To find a crystal with an effective electron mass of 0.641 mₑ (tolerance 0.060 mₑ) among 13 crystals that contain titanium, we calculated candidates individually with LDA in CP2K. Earlier calculations provide the band gap for every candidate, as given below.

```
candidate    structure  band gap (eV)
CaLa2TiO6       P2_1/c           3.33
ZrTiO4            Pmmn           2.20
Cs2TiAg2Se4   P4_2/mcm           1.16
TiSiO4            Cmmm           0.96
TiSnPb2O6         Pmm2           2.15
TiSi4Sn3S16      I-4m2           0.35
ZrTi3O8             Pm           3.00
ZrTiPb2O6         Amm2           2.07
TiO2              C2/m           2.78
La2MgTiO6       P2_1/c           3.37
PbTiO3            Amm2           1.78
Ti2InAgO6        I-42m           0.95
ZrTiSn2O6         P4mm           0.93
```

Among crystals that contain titanium, a larger band gap has mostly gone with a larger effective electron mass in earlier results. The search was guided by this relation.

We began with ZrTiO4, whose effective electron mass comes out as 0.845 mₑ.

Next, PbTiO3 was chosen for its smaller band gap of 1.78 eV, since the previous value was too high. It yields 0.768 mₑ.

From the last two results, a straight line meets the target at a band gap of roughly 1.09 eV. Among those left, Cs2TiAg2Se4 is nearest with 1.16 eV, and its result is 0.865 mₑ.

This step, to Cs2TiAg2Se4, went against the rule of thumb, indicating that the band gap alone does not decide. The search was continued. Being too high, the value calls for a smaller band gap. For ZrTiSn2O6, with 0.93 eV, the result is 0.871 mₑ.

Against the expected trend, ZrTiSn2O6 moved the result further from the target. Since the band gap does not account for everything, we continued. With the value above the target, we turned to TiSi4Sn3S16, whose band gap is smaller at 0.35 eV, giving 0.675 mₑ.

No other candidates were needed, because this crystal meets the target of 0.641 mₑ within the tolerance.